Which of 9 crystals that contain zirconium has a minimum direct gap of 3.07 eV, within 0.09 eV? I calculated the minimum direct gap for one candidate at a time, using PW91 in GPAW. Structure relaxation was done earlier, with r2SCAN. The candidates and their known mean atomic masses are as follows.

| candidate | mean atomic mass (u) |
|---|---|
| ZrTeH2O6 (R-3) | 32 |
| ZrGeTe4 (Cmc2_1) | 112 |
| Zr2TiPb3O9 (Pm) | 66 |
| ZrHf2SnS8 (I-42m) | 69 |
| Zr2TiPb3O9 (Cmmm) | 66 |
| ZrSiC2 (P3m1) | 36 |
| ZrHf2SnSe8 (I-42m) | 100 |
| ZrTi2Pb3O9 (Cmmm) | 64 |
| ZrHf2SnO8 (I-42m) | 58 |

In earlier results for crystals that contain zirconium, the minimum direct gap was mostly smaller where the mean atomic mass was higher. I took this as the guide for the search.

First candidate: ZrHf2SnS8, giving 1.27 eV. That is too low, so the next candidate has a lower mean atomic mass: ZrTeH2O6, at 32 u. It gives 3.07 eV. That meets the target of 3.07 eV, and the search stops after two runs.